Which of 16 crystals that contain mercury has a band gap of 1.20 eV, within 0.10 eV? The band gap is calculated for one candidate at a time, with r2SCANh in VASP. Geometry relaxation was done separately, using r2SCAN.

Each candidate's mean atomic mass is known in advance:

```
candidate            mean atomic mass (u)
Cu2HgGeTe4 (I-42m)                  113.8
MgHg3Se4 (Pm)                       117.7
CdHgO2 (R-3m)                        86.2
ZnHgTeS (R3m)                       106.4
Cu2HgI4 (P-42m)                     119.3
Na2HgI4 (P-42m)                     107.7
Zn2CdHg3Te3S3 (Cm)                  110.3
Ag2HgI4 (P-42m)                     132.0
HgSe (zinc blende)                  139.8
CaHgO2 (R-3m)                        68.2
Mg2Zn3Cd2HgTe8 (Cm)                 105.7
Zn2HgTe2Se (P3m1)                   110.9
MgHgO2 (R-3m)                        64.2
MgHg3Te4 (Pm)                       142.1
CdHgTeSe (P222_1)                   129.9
Mg2ZnCd2Hg3Te8 (Cm)                 122.6
```

Among crystals that contain mercury, a higher mean atomic mass mostly goes with a smaller band gap. This is known from earlier results. The search uses it to pick candidates.

CdHgO2 is calculated first. It gives 1.56 eV. The result is above the target. Mg2Zn3Cd2HgTe8 has a higher mean atomic mass (105.7 u) and is tried next. It gives 1.88 eV. The result for Mg2Zn3Cd2HgTe8 moved away from the target, against the rule of thumb. The mean atomic mass is not all that counts. The search goes on. Being too high, the value calls for a higher mean atomic mass. For Cu2HgI4, with 119.3 u, the result is 1.24 eV. This is the crystal that was looked for. The search ends here.